### Searching films that contain oxygen for a wanted electron affinity

The task is to find, among 12 films that contain oxygen, a crystal whose electron affinity is 7.4 eV within 0.1 eV. The calculations use MS2 in VASP. They are done one candidate at a time. Structure relaxation was done separately, with r2SCAN. The following table lists the band gap of the candidates. All values come from earlier calculations.

```
candidate	crystal structure	film	band gap (eV)
BiPO4(001)	Cmcm	10.8 Å	4.1
ZrGeO4(001)	I4_1/a	5.3 Å	4.0
Zn2SnO4(010)	Pbam	14.6 Å	1.5
SnO2(0001)	P3_221	8.3 Å	2.1
MnSeO3(100)	Pnma	12.0 Å	1.7
NaNO2(010)	Imm2	8.1 Å	2.3
NaMoO3F(010)	P2_1/m	7.4 Å	3.4
MgO(10-10)	wurtzite	8.6 Å	3.1
HfO2(001)	Pbca	5.0 Å	3.5
SiO2(100)	P4_12_12	5.0 Å	6.3
HfSnO4(100)	Cmmm	10.2 Å	1.4
PbO2(100)	rutile	12.5 Å	0.3
```

Earlier results for films that contain oxygen show a trend. Those with a larger band gap mostly have a smaller electron affinity. We use this to guide the choice. The first candidate is BiPO4(001). Its electron affinity comes out as 3.3 eV. Too low. The next choice is PbO2(100), whose band gap is smaller, at 0.3 eV. Its result is 7.4 eV. This is the crystal we were looking for. Its result matches the target, 7.4 eV.